### Finding the biaxial strain in the (001) plane that gives MnAu2 (I4/mmm) the wanted Fermi velocity

At which biaxial strain in the (001) plane does the Fermi velocity of MnAu2 (I4/mmm) reach 8.18 ×10⁵ m/s, within 0.02 ×10⁵ m/s? I ran rSCAN calculations in VASP to find out. For this check, the available settings are 0, +0.8, +1.6 and +2.4 %, so the answer has to come from one of those.

First run at 0 %: 8.67 ×10⁵ m/s.

The value from the first run is too high, and that run used the end setting of the range. So the only settings worth trying are on the opposite side. With +0.8 % the result is 8.47 ×10⁵ m/s.

A straight line through the last two runs reaches the target at about +1.96 %. The nearest available setting is +1.6 %, which gives 8.29 ×10⁵ m/s.

The last two runs, joined by a straight line, hit the target at roughly +2.09 %. +2.4 % is the nearest setting I can use, and it gives 8.19 ×10⁵ m/s.

Good enough. The search ends here, after four runs in total.